Calculations with PBEsol in Quantum ESPRESSO are used to find the biaxial strain in the (0001) plane at which the band gap of Sc2AlIn2N5 (R3m) equals 1.012 eV to within 0.001 eV. Within this work, runs are possible at -1.2, 0, +1.2 and +2.4 % and at no other settings.

Starting at 0 %, the calculation gives 0.956 eV. The value is too low. Which way to move is not yet known from one run, so -1.2 % is tried next and gives 0.843 eV. Going the other way, the next run is at +1.2 % and gives 1.010 eV. The last step went the right way but not far enough, so the next run is at +2.4 %, further on. It gives 1.012 eV. This is within the tolerance, so the search ends here.